This section asks which biaxial strain in the (0001) plane gives HfNbO4 (R-3m) a density of states near the Fermi level of 0.76 states/eV per atom, within 0.01 states/eV per atom. Each run is a PBEsol calculation in SIESTA 5.4.2. Runs can be carried out at -3, -2, -1 and 0 % but not in between or beyond these settings.

Our first run is at 0 % and gives 0.97 states/eV per atom. Next came -2 %, which gave 0.84 states/eV per atom. It was chosen because the first run, made at the outermost setting, had produced a value that was too high, leaving only the settings on one side. A straight line through the last two runs reaches the target at about -3.2 %. The nearest available setting is -3 %, which gives 0.76 states/eV per atom. This meets the tolerance, and the search ends here, having taken three runs in total.